# Searching over the share of Zr replaced by Ti for a chosen density of Zr3HfO8 (P-4m2)

Using PBE in the unnamed plane-wave code, I searched for the share of Zr replaced by Ti at which Zr3HfO8 (P-4m2) has a density of 6.29 g/cm³, within 0.05 g/cm³. Keep in mind that calculations could only be done for 0, 33.3, 66.7 and 100 %.

I began at 33.3 % and got 6.65 g/cm³.
That is too high, and one run doesn't show which way to go, so the second run is at 100 %. It gives 5.94 g/cm³.
Linearly, the last two runs point to about 67 %. I used 66.7 %, the nearest setting, and got 6.31 g/cm³.
That is within tolerance of the target, so the search stops here.